Calculations with MACE-MPA-0 in MACE 0.3.16 are used to identify the biaxial strain in the (001) plane that brings the volume per atom of ScN (rock salt) to 11.43 Å³, within 0.01 Å³. Only the settings -0.5, 0, +0.5 and +1 % are accessible to calculation.

At 0 %, the first run produces a value of 11.52 Å³.
The result so far is too high. The relation that stretching a crystal usually gives it more volume determines the side on which the search continues, and the calculation at -0.5 % yields 11.43 Å³.
The target is thereby reached within the tolerance, and the search closes after two runs.